To find the pressure that gives K3LiO2 (Pn-3m) a minimum direct gap of 2.19 eV (within 0.03 eV), we ran a series of PBEsol calculations in Quantum ESPRESSO 7.5. Keep in mind that the calculations are available at 0, 4, 8, 12 and 16 GPa and at no other settings.

Run 1 is at 0 GPa and yields 1.64 eV.
We began at the edge of the range of settings, and the value fell short. The search can only continue on the remaining side, and the next candidate is 8 GPa, giving 2.06 eV.
Drawing a straight line through the last two results, the target falls at about 10.5 GPa. The nearest setting we can use is 12 GPa. It gives 2.21 eV.
This is acceptably close to the target of 2.19 eV, so the search is complete.

Below is the complete list of runs, kept in the order in which they were done.

| pressure (GPa) | minimum direct gap (eV) |
|---|---|
| 0 | 1.64 |
| 8 | 2.06 |
| 12 | 2.21 |